# Screening crystals that contain lithium for a target maximum zone-centre phonon frequency without LO shift

The aim was to identify, among 14 crystals that contain lithium, a crystal whose maximum zone-centre phonon frequency without LO shift is 1798.03 cm⁻¹ to within 9.00 cm⁻¹, with each candidate calculated in turn by r2SCAN in GPAW.

Each candidate's mean atomic mass, known in advance, is listed below.

```
candidate     structure  mean atomic mass (u)
Li2AlRu           F-43m                  35.5
LiMgHg     half-Heusler                  77.3
Li3Pb             Fm-3m                  57.0
LiAlAg2          P4/mmm                  62.4
Li2AuSn           F-43m                  82.4
LiInPtSn          F-43m                 108.9
LiAgS      half-Heusler                  49.0
LiAlH4           I4_1/a                   6.3
LiAgTe     half-Heusler                  80.8
LiAg2Sb         Heusler                  86.1
Li2InPb         Heusler                  84.0
LiGaPd2         Heusler                  72.4
Li2GaIr           F-43m                  69.0
LiAg2            P6/mmm                  74.2
```

Since earlier results for crystals that contain lithium show that a higher mean atomic mass mostly goes with a lower maximum zone-centre phonon frequency without LO shift, the candidates are chosen with this in mind.

Calculated first, LiAlAg2 has a maximum zone-centre phonon frequency without LO shift of 364.00 cm⁻¹. Since the result falls short of the target, we moved to a lower mean atomic mass and calculated LiAlH4 (6.3 u), obtaining 1797.28 cm⁻¹. As this value agrees with 1798.03 cm⁻¹ within the tolerance, this is the crystal sought, and the search ends here.